## Setting the band gap of HfCl4 (P2/c) by means of strain along [001] under uniaxial stress

The task is to find the strain along [001] under uniaxial stress at which the band gap of HfCl4 (P2/c) reaches 3.97 eV, within 0.01 eV. Calculations with optB88-vdW in CP2K 2026.2 answer this. The crystal structures had been relaxed with PBE+D3(BJ) before these calculations. Calculations are available only at -3, -2, -1 and 0 %.

Run 1 is at 0 % and gives 3.92 eV. A value that is too low came from the first run. That run used a setting at the end of the range. The remaining candidates all lie on one side. -1 % comes next. The result is 3.94 eV. The value moved toward the target but did not reach it. A run further on, at -2 %, gives 3.97 eV. This is within the tolerance. The search ends here.